Target: a lattice parameter c of 8.8143 Å for H4C8N (P-1), within 0.0100 Å. To get there, the pressure is changed and each run is calculated in the unnamed code with rVV10. Calculations are limited to 0, 1, 2 and 3 GPa.

The first setting tried is 0 GPa, which gives 9.0317 Å.

So far the value is too high. Known from physics: pressure usually shortens the lattice parameters. Next run uses 1 GPa and gives 8.9051 Å.

On a linear estimate the target lies at about 1.7 GPa. The closest setting that can be run is 2 GPa: 8.8186 Å.

This meets the target of 8.8143 Å. Search ends.